Finding the strain along [001] under uniaxial stress that gives Mn2Ag3Pd3 (I4mm) the wanted transverse strain

I looked for the strain along [001] under uniaxial stress that brings the transverse strain of Mn2Ag3Pd3 (I4mm) to 0.3 %, within 0.1 %, using SevenNet-l3i5 in SevenNet 0.13.0. Keep in mind that runs are only possible at -1.5, -0.75, +0.75 and +1.5 %, so the answer has to be one of those settings.

First run: −1.5 %, giving 0.6 %. The current value is too high, and a crystal that is stretched in one direction usually shrinks across it. That makes +0.75 % the sensible next step. It gave −0.3 %. A straight-line fit to the last two runs points to about −0.75 %. The nearest setting is −0.75 %, with a result of 0.3 %. That sits within the tolerance of the target, so no further runs are needed. Total: three runs.